We sought which of 12 crystals that contain zinc has a bulk modulus of 60.86 GPa, within 3.00 GPa, calculating the bulk modulus one candidate at a time with PBEsol in VASP.

The following table collects the mean nearest-neighbour distances of the candidates, which are known from earlier calculations.

```
candidate	mean nearest-neighbour distance (Å)
ZnCd2Te3 (Imm2)	2.6908
ZnHg2Te2S (P3m1)	2.5723
ZnCdRh4O8 (F-43m)	2.0370
Zn3BeSe4 (P-43m)	2.3230
ZnHg3Se2S2 (P3m1)	2.5111
Zn5Te3Se2 (R3m)	2.5150
Mg3Zn2CdTe6 (P31m)	2.6968
CaZnO2 (R3m)	2.0278
Li2MgZnAs2 (P-4m2)	2.5965
Zn2BeS3 (P3m1)	2.2052
MgZn3Cd2O6 (P31m)	1.9957
Rb2CaZnF6 (P4/mmm)	2.2523
```

In earlier results for crystals that contain zinc, crystals with a larger mean nearest-neighbour distance mostly had a lower bulk modulus, which guides the selection here.

Calculated first, CaZnO2 has a bulk modulus of 99.50 GPa.

The value lies above the target, and the next candidate, Rb2CaZnF6, has a larger mean nearest-neighbour distance of 2.2523 Å. It yields 60.81 GPa.

With this result, the search has found the crystal it was looking for, after two runs.